The aim is to locate the biaxial strain in the (11-20) plane for which NbN (WC type) has a volume per atom of 11.174 Å³, accurate to 0.020 Å³, and VASP calculations at the PBE level serve this purpose. Because runs can be performed only at -0.75, 0, +0.75 and +1.5 %, the discussion that follows is confined to these settings.

The opening run is made at 0 % and returns 10.927 Å³.
The result so far was too low, and since stretching a crystal usually gives it more volume, the next run used +0.75 %, which gave 11.046 Å³.
The last two results, joined by a straight line, point to a setting of about +1.56 %. The nearest one, +1.5 %, gives 11.168 Å³.
As this result falls within the tolerance around the target of 11.174 Å³, the search stopped at this point.